We screen 12 crystals of space group C2/m for a mean nearest-neighbour distance of 2.8412 Å, allowing 0.0300 Å, with sequential SevenNet-l3i5+D3(BJ) calculations in SevenNet 0.13.0. The table below lists the mean atomic mass, which we know in advance for all candidates.

| candidate | mean atomic mass (u) |
|---|---|
| Zn3Bi2S2Cl8 | 64.12 |
| AlSe | 52.98 |
| ScAlO3 | 23.99 |
| ZrTiO4 | 33.85 |
| MgHfTiO5 | 41.33 |
| ZrHf3S8 | 73.60 |
| YInN2 | 57.94 |
| ScAlCu2O4 | 32.88 |
| ScInCu2O4 | 43.86 |
| Hf2SnS6 | 74.23 |
| Bi3Se4Br | 127.84 |
| ScGaCu2O4 | 38.22 |

The choice follows a trend from earlier results: among crystals of space group C2/m, a higher mean atomic mass mostly comes with a larger mean nearest-neighbour distance.

1. Our first calculation, for ZrTiO4, gives 1.9531 Å.
2. Since the result is too low, the next candidate has a higher mean atomic mass. Bi3Se4Br (127.84 u) gives 2.8374 Å.

The value matches the target of 2.8412 Å within the tolerance, so this crystal ends the search after two runs.